Finding the right biaxial strain in the (001) plane for a target density in NbAlCoRu (P4mm)

At which biaxial strain in the (001) plane does the density of NbAlCoRu (P4mm) come to 8.666 g/cm³, within 0.009 g/cm³? I tried to answer this with PBEsol calculations in GPAW. I could only run the calculations at -2.4, -1.6, -0.8 and 0 %, so the answer has to come from those settings.

My first run, at 0 %, gives 8.518 g/cm³. So far the value was too low. It is well established that stretching a crystal usually lowers its density, so the next setting to try was -0.8 %, and it gave 8.596 g/cm³. A straight line through the last two runs reaches the target at about -1.52 %. The nearest setting available is -1.6 %, and it gives 8.660 g/cm³. That result lies within the tolerance, so three runs were all it took.